### Selection of films with (10-10) faces by density of states near the Fermi level

For 11 films with (10-10) faces, the density of states near the Fermi level is calculated successively with PBEsol in Quantum ESPRESSO 7.5 until one is found with a value of 0.391 states/eV per atom, within 0.010 states/eV per atom.

For each candidate the mean nearest-neighbour distance is known from prior calculations, as set out below.

<table>
<tr><th>candidate</th><th>crystal structure</th><th>film</th><th>mean nearest-neighbour distance (Å)</th></tr>
<tr><td>TaMoN2(10-10)</td><td>–</td><td>7 Å, N at the surface</td><td>2.120</td></tr>
<tr><td>TiN(10-10)</td><td>NiAs type</td><td>7.6 Å</td><td>2.049</td></tr>
<tr><td>MoC(10-10)</td><td>–</td><td>8 Å, C at the surface</td><td>2.119</td></tr>
<tr><td>Zr3CN2(10-10)</td><td>P-3m1</td><td>8.5 Å</td><td>2.139</td></tr>
<tr><td>PdTe(10-10)</td><td>NiAs type</td><td>7.2 Å</td><td>2.721</td></tr>
<tr><td>NiPd(10-10)</td><td>R-3m</td><td>6.1 Å</td><td>2.461</td></tr>
<tr><td>HfTiN2(10-10)</td><td>P-3m1</td><td>5.3 Å</td><td>2.078</td></tr>
<tr><td>Nb3InN4(10-10)</td><td>–</td><td>10 Å, In at the surface</td><td>2.170</td></tr>
<tr><td>CrPdSb2(10-10)</td><td>P-3m1</td><td>3.5 Å</td><td>2.646</td></tr>
<tr><td>TiNbAlC(10-10)</td><td>P-3m1</td><td>8.0 Å</td><td>2.254</td></tr>
<tr><td>MnPdTe2(10-10)</td><td>P-3m1</td><td>3.6 Å</td><td>2.740</td></tr>
</table>

In films with (10-10) faces, a larger mean nearest-neighbour distance has usually been associated with a higher density of states near the Fermi level. This observation, limited to films with (10-10) faces, guides the order in which candidates are examined.

1. Starting with MnPdTe2(10-10), the calculated density of states near the Fermi level amounts to 0.629 states/eV per atom.
2. This result is too high, so a crystal with a smaller mean nearest-neighbour distance is taken next: CrPdSb2(10-10), whose mean nearest-neighbour distance is 2.646 Å. It gives 0.658 states/eV per atom.
3. For CrPdSb2(10-10), the result moved away from the target in spite of the rule of thumb. Evidently the mean nearest-neighbour distance is not all that matters, and further candidates are considered. Since the value exceeds the target, the search turns to a crystal with a smaller mean nearest-neighbour distance, namely NiPd(10-10) (2.461 Å). The result is 1.606 states/eV per atom.
4. Against the expectation from the rule of thumb, NiPd(10-10) gives a value further from the target. The mean nearest-neighbour distance is therefore not the sole factor, and the search proceeds. Since the value exceeds the target, the search turns to a crystal with a smaller mean nearest-neighbour distance, namely TiN(10-10) (2.049 Å). The result is 0.396 states/eV per atom.

The value lies within the tolerance of the target, and the crystal sought has been identified after four runs.